In this example we had 8 crystals that contain zinc and wanted to find one with a minimum direct gap of 5.7 eV, within 0.2 eV. We calculated the minimum direct gap with PBE0 in the unnamed plane-wave code, one candidate at a time. The structures used here came from an earlier relaxation with PBE.

To guide the search, we used the mean atomic mass, which was already known for all candidates. The table below gives it.

| candidate | mean atomic mass (u) |
|---|---|
| HfZnFe2O6 (R3) | 45.16 |
| ZnAlTlO4 (R3m) | 51.53 |
| HfTiZn2O6 (C2/m) | 45.31 |
| ZnInTlO4 (R3m) | 64.08 |
| RbZn4As3 (P4/mmm) | 71.47 |
| TiZn2SnO6 (C2/m) | 39.33 |
| ZnSiO3 (R-3) | 28.29 |
| ZnAlInO4 (R3m) | 38.74 |

We used a trend seen in earlier results for crystals that contain zinc: those with a higher mean atomic mass mostly had a smaller minimum direct gap. This guided which candidate we picked.

Our first calculation was for ZnAlTlO4, which gave 3.0 eV. The last value was too low, so we looked for a lower mean atomic mass. With 28.29 u, ZnSiO3 fit, and it gave 6.4 eV. This was too high, so next we chose a crystal with a higher mean atomic mass: ZnAlInO4, whose mean atomic mass is 38.74 u. It gave 4.2 eV. This search did not find a crystal, and it is worth seeing why it stopped. The results so far, read through the search rule, placed the wanted mean atomic mass between 28.29 u and 38.74 u, and no untried candidate lay in that range. The closest one was ZnSiO3, with 6.4 eV. In total the search took three runs.